The target is a shear modulus of 175 GPa, within 4 GPa, among 10 crystals of two elements. Each candidate is calculated in turn with r2SCAN+D3(BJ), using the unnamed plane-wave code.

The table lists the volume per atom for each candidate, known from earlier calculations.

```
candidate         volume per atom (Å³)
GaS (R3m)                       21.512
TaAs (I4_1md)                   17.095
SnTe2 (P4_2/nmc)                36.622
Se2C (rutile)                   30.748
ZrSe2 (P2_1/c)                  23.226
ScN (rock salt)                 11.243
YI (P-3m1)                      35.546
NbTe2 (P6_3/mmc)                27.195
MgI2 (P4_2/nmc)                 40.174
As2Te3 (R-3m)                   28.123
```

In earlier results for crystals of two elements, crystals whose volume per atom is larger mostly had a lower shear modulus. The search follows this rule within the family.

Se2C comes first. Its shear modulus is 2 GPa. Since the result falls short of the target, TaAs follows, its volume per atom being smaller at 17.095 Å³. The result is 112 GPa. With the result too low, ScN is chosen for its smaller volume per atom of 11.243 Å³. It returns 174 GPa. This crystal matches the target of 175 GPa and is the one that was looked for. The search ends after three runs.